The lattice parameter c of HfWO5 (Pmn2_1) as a function of pressure

The question is which pressure gives HfWO5 (Pmn2_1) a lattice parameter c of 13.112 Å, within 0.020 Å. Runs at several settings with r2SCAN in VASP answer it. For reference, the available settings are 0, 4, 8 and 16 GPa, and no others.

Starting at 0 GPa, the calculation gives 13.206 Å. A value that is too high calls for a change of setting, and pressure usually shortens the lattice parameters. The next choice is 8 GPa, with a result of 13.039 Å. A linear estimate based on the two most recent runs points to about 4.5 GPa. Running at the nearest setting, 4 GPa, gives 13.119 Å. The result meets the target within the tolerance, which ends the search after three runs.